### The biaxial strain in its plane at which MoTeS (single layer) reaches a given minimum direct gap

The question here is what biaxial strain in its plane brings the minimum direct gap of MoTeS (single layer) to 1.248 eV, within 0.020 eV. Runs with LDA in CP2K 2026.2 are used to find it. Within this data set, results can only be looked up at -1.5, 0, +1.5 and +3 %.

The search starts at +1.5 %, where the result is 1.395 eV. That is too high, but one result alone does not tell which way to move. So the next run is at -1.5 %, which gives 1.615 eV. From a straight line through the last two points, the target lies at about +3.5 %. The run at +3 %, which is closest to that, gives 1.261 eV. This meets the target of 1.248 eV within the tolerance. The search took three runs in total.